## Dependence of the formation energy of SrLiIn3P4 (P-43m) on the share of In replaced by Al

The question here is which share of In replaced by Al gives SrLiIn3P4 (P-43m) a formation energy of -0.43 eV/atom, within 0.01 eV/atom. It is answered by a series of PET-OMat-S calculations in UPET 0.3.1. Calculations are available only at the settings 0, 33.3, 66.7 and 100 %.

A first calculation at 66.7 % gives a value of -0.54 eV/atom. Since the result is too low and its dependence on the setting is not yet known, a second calculation is made at 33.3 %, giving -0.49 eV/atom. Since the previous step was in the right direction but too short, the search goes further, to 0 %, where the result is -0.43 eV/atom. The result falls within the tolerance, which ends the search after three runs.

The following table summarizes every run in the order in which it was performed.

```
share replaced (%)  formation energy (eV/atom)
66.7                                     -0.54
33.3                                     -0.49
0                                        -0.43
```